## Which of the single layers has the wanted electron affinity?

The task is to find which of 11 single layers has an electron affinity of 4.608 eV, within 0.070 eV. The electron affinity is calculated one candidate at a time with LDA in VASP 6.6.1. For the crystal structures, a relaxation with another method, rVV10, was done first. Here is the band gap of each candidate, taken from earlier calculations:

```
candidate,band gap (eV)
SnS,1.405
Ge2SeS,1.426
WSe2,1.504
PbO,2.489
GeSnSb4Se8,0.354
Sb2Se3,0.683
PbAs2Te2Se2,0.552
HfIn2Se3,0.438
SiP,1.750
Ge2BrN,1.057
SnO,2.461
```

The choice is guided by earlier results for single layers: in those, a larger band gap mostly came with a smaller electron affinity.

The first candidate is GeSnSb4Se8, and its electron affinity comes out at 5.228 eV.

This is more than the target, which points toward a larger band gap. Ge2BrN, with 1.057 eV, gives 4.695 eV.

A linear estimate from the last two runs gives a band gap of roughly 1.172 eV. The nearest crystal still available is SnS (1.405 eV), with a result of 3.479 eV.

So the search ends here with no hit. It is worth seeing how that conclusion is reached. The results and the guiding rule together say the wanted crystal should have a band gap between 1.057 eV and 1.405 eV, and when I checked the candidates we had not run yet, none of them fell between those values. The closest result was Ge2BrN's, at 4.695 eV.